The question addressed here is at which shear strain between [001] and [100] the Fermi velocity of In (I4/mmm) reaches 15.005 ×10⁵ m/s, within 0.008 ×10⁵ m/s. It is answered by PBEsol calculations in the unnamed plane-wave code. The set of settings at which runs are possible is limited to 0, +1.5, +3 and +4.5 %.

At 0 %, the first calculation yields 15.172 ×10⁵ m/s. The search began at an extreme of the available settings. The value obtained there was too high, which leaves only settings on one side. Of these, +3 % is taken next and gives 15.067 ×10⁵ m/s. A linear estimate from the last two runs gives about +4.8 %. Since +4.5 % is the nearest available setting, it is used next, yielding 15.007 ×10⁵ m/s. This value meets the target of 15.005 ×10⁵ m/s within the tolerance, and no further run is needed.